**Matching a target mean nearest-neighbour distance among crystals that contain zinc**

The mean nearest-neighbour distance of 10 crystals that contain zinc is not yet known. One with 1.9644 Å, within 0.0200 Å, is wanted. They are calculated one at a time with PBE in VASP. For all candidates the mean atomic mass is known in advance.

```
candidate,structure,mean atomic mass (u)
Zn2Hg2SeS3,Pm,88
Mg3Zn5O8,Cm,33
CaZn2N2,P-3m1,40
MgZn2Cu2O5,R3m,36
MgZn5S6,Cm,45
Mg2ZnCdCu2O6,Cm,37
MnZnSe2,R3m,70
MgZnSiSnN4,I-4,37
ZnSiSe3,R3c,66
VMnZn,Ama2,57
```

In crystals that contain zinc, mean atomic mass and mean nearest-neighbour distance mostly rise together, according to earlier results. So a higher mean atomic mass points to a larger mean nearest-neighbour distance. This guides the choice.

The first candidate is Mg2ZnCdCu2O6. Its mean nearest-neighbour distance comes out at 2.0012 Å. Since this exceeds the target, the search moves to a lower mean atomic mass. Mg3Zn5O8 has 33 u and gives 1.9669 Å. This crystal is the one sought. No further candidates need checking.